Question: which of 12 crystals that contain lead has an elastic constant C13 of 73.74 GPa, within 3.00 GPa? We calculate the elastic constant C13 one candidate at a time, using PBEsol in SIESTA 5.4.2. For each candidate, the mean nearest-neighbour distance is known from earlier calculations. The table lists these values.

| candidate | mean nearest-neighbour distance (Å) |
|---|---|
| SrSn2PbO6 (P4/mmm) | 2.2149 |
| Ba3Hf2PbO9 (P4/mmm) | 2.2579 |
| ZnPbSeS (P3m1) | 2.5380 |
| Pb2TeS (P4/mmm) | 3.1195 |
| ZnPdPb2O6 (R3) | 2.0808 |
| SnPb2Se3 (P-3m1) | 3.0411 |
| MgSnPbTe3 (P3m1) | 3.0907 |
| Pb2SeS (P4/mmm) | 3.0229 |
| MgSnPbS3 (P3m1) | 2.7870 |
| SnPbSO2 (P4/mmm) | 2.3316 |
| MgPb (R-3m) | 3.1808 |
| PbS (P4_2/mmc) | 2.8173 |

In earlier results for crystals that contain lead, candidates whose mean nearest-neighbour distance is larger mostly have an elastic constant C13 that is lower. We rely on this when choosing.

1. The search begins with SnPb2Se3, which gives 41.65 GPa.
2. Too low. We move to a smaller mean nearest-neighbour distance and try SnPbSO2 (2.3316 Å). The result is 32.39 GPa.
3. The rule of thumb fails for SnPbSO2. Its result moved away from the target, so the mean nearest-neighbour distance is not the whole story. Since the value is too low, we look for a smaller mean nearest-neighbour distance. SrSn2PbO6 has 2.2149 Å. It gives 78.11 GPa.
4. A straight line through the last two points hits the target near a mean nearest-neighbour distance of 2.2261 Å. The best remaining match is Ba3Hf2PbO9, at 2.2579 Å. Its result is 72.71 GPa.

This crystal matches the target within the tolerance. The search is done.